Which strain along [1-100] under uniaxial stress gives Al2SbAs (P3m1) a minimum direct gap of 0.60 eV, within 0.02 eV? This is found by calculation, with r2SCAN in GPAW. Before these calculations, each structure was relaxed using PBE. No setting other than 0, +1.5, +3 and +4.5 % can be run.

The search begins at +4.5 %, which gives 0.28 eV.

+3 % comes next and gives 0.43 eV. The opening run, made at the end of the range, came out too low, which left only one direction to search.

A straight line through the last two runs reaches the target at about +1.3 %. The nearest available setting, +1.5 %, gives 0.56 eV.

The last step went the right way but not far enough. Next is 0 %, which gives 0.68 eV.

The search ends without a match. 0 % and +1.5 % are neighbours among the available settings, and their results bracket 0.60 eV, yet both fall outside the tolerance. The closer one is +1.5 %, with 0.56 eV. Linear interpolation puts the target at about +1.0 %.